For Na3SbS4 (I-43m), the volume per atom depends on pressure. The aim is a value of 21.5 Å³, within 0.1 Å³. The calculations are done with PET-MAD-S 1.6 in UPET 0.3.1. The settings at which a calculation may be performed are restricted to 0, 0.5, 1 and 2 GPa.

A first calculation at 0 GPa gives 22.9 Å³. So far the result was too high. It is known that pressure lowers the volume per atom. That pointed to 1 GPa as the next setting. The run gave 22.1 Å³. Draw a straight line through the last two results. It meets the target near 1.75 GPa. The closest setting is 2 GPa, which gives 21.4 Å³. The target is met within the tolerance. That ends the search after three runs.